### A screen of zinc-doped crystals that contain aluminium for a chosen substitution energy

The task is to find, among 8 zinc-doped crystals that contain aluminium, a crystal with a substitution energy of 0.37 eV, within 0.03 eV. Each candidate is calculated in turn with PET-OMat-S in UPET. The table below lists the change in volume per atom for every candidate, taken from earlier calculations.

| candidate | crystal structure | defect | change in volume (%) |
|---|---|---|---|
| TiNbAl6 | C2/m | Zn-doped, cell of 24 atoms | −0.157 |
| Li2AlGaO4 | C2/m | Zn-doped, cell of 32 atoms | 0.678 |
| Cr2AlC | P6_3/mmc | Zn-doped, cell of 32 atoms | −0.018 |
| AlGa2As2P | I-4m2 | Zn-doped, cell of 30 atoms | −0.069 |
| TiTaAlC | P-3m1 | Zn-doped, cell of 32 atoms | 0.075 |
| ZrAl2 | P6_3/mmc | Zn-doped, cell of 36 atoms | −0.278 |
| AlGaBiSb | P3m1 | Zn-doped, +0.75% biaxial strain in the (0001) plane, cell of 36 atoms | −0.204 |
| Y3Ti3Al2C2 | P4mm | Zn-doped, cell of 30 atoms | −0.101 |

Earlier results for zinc-doped crystals that contain aluminium show that those with a larger change in volume per atom mostly have a higher substitution energy. We use this to guide the choice. First up is Zn-doped TiTaAlC. Its substitution energy is 0.60 eV. Too high. We move to Zn-doped AlGa2As2P, whose change in volume per atom is smaller at −0.069 %, and get 0.79 eV. The rule of thumb does not hold for Zn-doped AlGa2As2P, whose result moved away from the target. Other factors besides the change in volume per atom matter, so we carry on. With the result above the target, the next choice is Zn-doped AlGaBiSb, which has a smaller change in volume per atom of −0.204 %. Its result is 0.14 eV. From a straight line through the last two points, the target should sit at a change in volume per atom of about −0.156 %. Zn-doped TiNbAl6, at −0.157 %, is the closest one left and gives 0.36 eV. With this result within the tolerance, we have found our crystal after four runs in total.